W2Se3S (single layer): adjusting strain along a shortest lattice vector under uniaxial stress to obtain a required minimum direct gap

The minimum direct gap of W2Se3S (single layer) is to be brought to 1.478 eV, within 0.007 eV, by adjusting the strain along a shortest lattice vector under uniaxial stress. All runs use WC in SIESTA. Prior to these calculations, all structures were relaxed using PBE. Only the settings 0, +1, +2 and +3 % are accessible to the calculations.

A first calculation is made at 0 %, with the result 1.625 eV. An extreme setting was used for the first run, and the resulting value exceeded the target. The remaining settings all lie on one side of it. Of these, +1 % came next and gave 1.580 eV.

From the last two runs, a linear estimate puts the target at approximately +3.3 %. The nearest setting that can be used is +3 %, which gives 1.481 eV. With this result inside the tolerance, the search stops.